At what pressure does the mean nearest-neighbour distance of SnO2 (rutile) reach 2.0309 Å, within 0.0030 Å? Calculations with PET-MAD-S 1.6 in UPET answer this. The settings that can be computed are 0, 4, 8 and 12 GPa.

First run: 2.0591 Å at 0 GPa. So far the result is too high. Since pressure usually brings the atoms closer together, the search moves to 8 GPa. The value there is 2.0253 Å. Since the target falls between the values at 0 GPa and 8 GPa, the next setting is 4 GPa. It gives 2.0411 Å. The target of 2.0309 Å is bracketed by 4 GPa and 8 GPa. These are adjacent settings. Neither result lies within the tolerance. 8 GPa gives the closest value, 2.0253 Å. On a straight line between the two, the target is reached at about 6.6 GPa.